The volume per atom of HfTiN2 (C2/m) was to be brought to 11.13 Å³, within 0.03 Å³, by choosing the biaxial strain in the (100) plane. Each run used MACE-MPA-0 in MACE. Runs were possible only at 0, +1.5, +3 and +4.5 %.

Run 1 was made at +4.5 % and gave 11.33 Å³.

The value so far was too high. Since stretching a crystal usually gives it more volume, the next run used +1.5 %, which gave 10.94 Å³.

From a straight line through the last two points, the target lay at about +3.0 %. A run at the nearest available setting, +3 %, returned 11.13 Å³.

The tolerance was met at this point, and the search for 11.13 Å³ was complete.